### On the strain along [110] under uniaxial stress required for a given volume per atom of ZnS (zinc blende)

At what strain along [110] under uniaxial stress does the volume per atom of ZnS (zinc blende) reach 19.34 Å³, to within 0.01 Å³? This question is addressed here by calculations with r2SCAN in GPAW. The set of settings at which calculations were possible is limited to -2.4, -1.6, -0.8 and 0 %.

The starting point is 0 %, for which the calculation returns 19.41 Å³. The value obtained so far is too high. Since stretching a crystal usually gives it more volume, the next run uses −0.8 %, which gives 19.34 Å³. With this result inside the tolerance, the search is complete after two runs.